For HgS (zinc blende), the share of Hg replaced by Cd is varied until the longitudinal speed of sound comes within 0.05 km/s of 3.81 km/s, with each setting calculated in UPET at the PET-OMAD-S level. Calculations can be performed only at 0, 25, 50, 75 and 100 %.

Starting at 0 %, the first result is 3.18 km/s. With the first run made at a limit of the range and its value too low, settings on only one side are left for consideration. 25 % is selected next. The result is 3.37 km/s.

A straight line through the last two runs reaches the target at about 83 %. The nearest available setting, 75 %, is used next and gives 3.83 km/s. The search therefore ends, the target of 3.81 km/s having been reached within the tolerance after three runs.